Here's a search through 12 crystals of space group P2_1/m for a band gap of 1.49 eV (tolerance 0.20 eV). Each band gap is an r2SCAN+D3(BJ)-ATM calculation in the unnamed code, done one candidate at a time. From earlier calculations we already know the mean nearest-neighbour distance of every candidate:

```
candidate,mean nearest-neighbour distance (Å)
CdBiClO2,2.24
ZrS3,2.34
SnH9C3I,1.28
Nb2Se3,2.57
SnH9C3Br,1.27
SnH9C3Cl,1.26
SiH9C3Cl,1.22
CdBiBrO2,2.28
BiSbS3,2.60
As2SeSBr2,2.50
TaNbO5,1.87
La2Si2O7,1.76
```

Earlier results for crystals of space group P2_1/m show that a larger mean nearest-neighbour distance mostly goes with a smaller band gap, so that's a useful guide for picking the next candidate.

1. The first candidate is CdBiClO2, and its band gap comes out at 3.50 eV.
2. Since the result is above the target, I picked a crystal with a larger mean nearest-neighbour distance, BiSbS3 with 2.60 Å, and got 0.87 eV.
3. A straight-line fit to the last two points suggests a mean nearest-neighbour distance of about 2.52 Å. That makes As2SeSBr2 (2.50 Å) the best remaining pick, and it comes out at 1.41 eV.

This one meets the target of 1.49 eV, so the search ends here after three runs.